### Among crystals of four elements: finding a crystal with a given formation energy

The task was to find a crystal with a formation energy of -1.824 eV/atom, within 0.070 eV/atom, among 10 crystals of four elements. Calculations used PBEsol in VASP, one crystal after another.

The table shows the mean nearest-neighbour distance of the candidates, as found in earlier calculations.

| candidate | structure | mean nearest-neighbour distance (Å) |
|---|---|---|
| LiCuAgTe2 | C2/m | 2.7025 |
| SrCaPd4P4 | Cmmm | 2.4925 |
| ScZnGaO4 | R3m | 1.9647 |
| ZrHfTiN3 | P2/m | 2.1911 |
| AlGaB4N6 | Pm | 1.5926 |
| Zr2GaInN4 | Cmmm | 2.2355 |
| NbW2Mo2Si10 | Fmmm | 2.6077 |
| Sc2WN2O2 | P-6m2 | 2.0867 |
| CdAg2GeSe4 | I-42m | 2.4803 |
| Sr2RuBiO6 | P4/mmm | 2.1683 |

Among crystals of four elements, a larger mean nearest-neighbour distance had mostly gone with a higher formation energy in earlier results. We used this to choose.

A first calculation on NbW2Mo2Si10 gave a formation energy of -0.535 eV/atom. Too high. The next candidate needed a smaller mean nearest-neighbour distance. Sr2RuBiO6 had 2.1683 Å and gave -1.773 eV/atom. That result lay within the tolerance. This was the crystal looked for, found after two runs.